Which pressure gives CoNiTe2 (P-3m1) the volume per atom we want

This search looks for the pressure that gives CoNiTe2 (P-3m1) a volume per atom of 16.16 Å³, within 0.10 Å³. All runs use PBE in CP2K 2026.2. Only a fixed set of settings is available for runs, namely 0, 5, 10 and 20 GPa.

We start at 0 GPa and get 18.60 Å³.

Running 10 GPa next gives 17.18 Å³. The choice of side comes from the fact that pressure lowers the volume per atom, and the value before it was too high.

From a straight line through the last two points, the target should be at roughly 17.2 GPa. At 20 GPa, the nearest setting, we get 16.21 Å³.

The target of 16.16 Å³ is met within the tolerance, and the search ends here.

For reference, this is the full list of runs, oldest first:

| pressure (GPa) | volume per atom (Å³) |
|---|---|
| 0 | 18.60 |
| 10 | 17.18 |
| 20 | 16.21 |